### The biaxial strain in the (10-10) plane required for a set minimum direct gap in Al2GaN3 (P-3m1)

Exercise: at which biaxial strain in the (10-10) plane does the minimum direct gap of Al2GaN3 (P-3m1) reach 5.527 eV, within 0.040 eV? We answer this with G0W0@PBEsol calculations in VASP 6.6.1. The geometries used here come from an earlier relaxation with PBEsol. Consider only 0, +1.2, +2.4 and +3.6 %, since runs at any other setting are not possible here.

We begin at +1.2 % and obtain 5.272 eV. The result falls short of the target. With only one run the direction is unknown, so we calculate at +3.6 % as well and obtain 4.732 eV. A straight line through the last two runs reaches the target at about +0.1 %. The nearest available setting is 0 %, which gives 5.543 eV. The target is met at 0 %, where the calculation gives 5.543 eV. This required three runs.